# Search over thickness of a film with (11-20) faces for a set mean nearest-neighbour distance of MgZn3SeS3 (R3m)

The question is which thickness of a film with (11-20) faces brings the mean nearest-neighbour distance of MgZn3SeS3 (R3m) to 2.299 Å, within 0.002 Å. Calculations with PBE in VASP answer it. Runs are possible only at 3.9, 5.9, 7.9 and 9.9 Å.

Starting at 5.9 Å yields 2.331 Å.

The result lies above the target. With one point, the trend is unknown. The next run, at 7.9 Å, gives 2.332 Å.

That step led away from the target. A run on the other side, at 3.9 Å, gives 2.300 Å.

The value falls inside the tolerance. The search took three runs in all.